Searching over biaxial strain in the (001) plane for a target strain normal to the plane in CsCaF3 (cubic perovskite)

Using LDA in CP2K 2026.2, I searched for the biaxial strain in the (001) plane that brings the strain normal to the plane of CsCaF3 (cubic perovskite) to -0.4 %, within 0.1 %. Runs can be done at -2, -1, +1 and +2 % and at no other setting.

My first run was at +2 %. It gave -0.8 %.

The current value is too low. A crystal that is stretched in a plane usually gets thinner across it, so I chose +1 % as the next setting. It gave -0.4 %.

Since this lies within the tolerance, no further runs were needed. The search took two runs in total.